Using r2SCAN in GPAW 26.7.0, we searched for the biaxial strain in the (0001) plane at which the minimum direct gap of Si2Ge (P-3m1) equalled 1.72 eV within 0.03 eV. The available settings were -2, -1, 0, +1 and +2 %, and no calculations were made between or beyond them.

Starting at 0 %, we found 1.51 eV. Too low, but one run alone did not reveal which way to move. A run at +2 % followed and gave 1.07 eV. According to a straight line through the two latest points, the target lay near −1.0 %. A run at −1 %, as close to this as possible, gave 1.66 eV. Since the last step had not gone far enough, we continued to −2 %, which gave 1.80 eV. The search stopped at the neighbouring settings −2 % and −1 %. Their results enclosed the target of 1.72 eV, yet neither came within the tolerance. Of the two, −1 % came closer, giving 1.66 eV. Interpolating in a straight line gave an estimate of about −1.4 %.